Among 14 crystals that contain germanium, one with a band gap of 0.99 eV, to within 0.20 eV, is sought. Each candidate is calculated in turn with HSE06@PBE in GPAW. Geometries were taken from a prior relaxation with PBEsol. The mean atomic mass is already known for each candidate:

| candidate | mean atomic mass (u) |
|---|---|
| HfSiGe2O8 (C2) | 40.0 |
| LiGeBSe4 (I-4) | 58.0 |
| SiGeSnSe6 (P2) | 77.0 |
| GeSiC2 (P31m) | 31.2 |
| Hf3Ge3N8 (Pm) | 61.8 |
| Ge3SnO8 (R-3) | 38.7 |
| Mg2Cd2SiGeO8 (Imm2) | 35.9 |
| HfSi3Ge2N8 (Cm) | 37.1 |
| MgGeSb2 (Pna2_1) | 85.1 |
| SiGeO4 (I-4m2) | 27.5 |
| Si2GeSnO8 (Imm2) | 31.3 |
| HfGeSn2O8 (P-4m2) | 51.4 |
| ZrGe3O8 (C222) | 36.4 |
| ZnCdGeSnO6 (R3) | 46.5 |

The choice among crystals that contain germanium is guided by earlier results. Within crystals that contain germanium, a higher mean atomic mass mostly comes with a smaller band gap.

First, HfSi3Ge2N8 is calculated: 2.87 eV. The target lies below this value, so LiGeBSe4, at a higher mean atomic mass of 58.0 u, is calculated next: 2.57 eV. With the value too high, the next candidate is SiGeSnSe6, with a higher mean atomic mass (77.0 u). It yields 1.05 eV. This is the crystal sought. The search took three runs.